The minimum direct gap of Si5Ge (P3m1) as a function of pressure: locating a target value

We look for the pressure that brings the minimum direct gap of Si5Ge (P3m1) to 2.894 eV, allowing a tolerance of 0.006 eV. The calculations use PBEsol0 in PySCF. The crystal structures had been relaxed beforehand with a different method, PBEsol. Calculations are available only at 0, 1, 2 and 3 GPa, so the answer has to be one of these settings.

The first run, at 0 GPa, gives 2.808 eV. Too low at the outermost setting: the remaining candidates all lie on one side. Moving to 1 GPa, we obtain 2.850 eV. Drawing a straight line through the last two results, we expect the target near 2.0 GPa. We therefore run at 2 GPa, the closest available setting, and obtain 2.891 eV. We have thus reached 2.894 eV within the tolerance, and the search finishes here.

All of the calculations mentioned so far appear below, listed in the order in which they were run.

```
pressure (GPa),minimum direct gap (eV)
0,2.808
1,2.850
2,2.891
```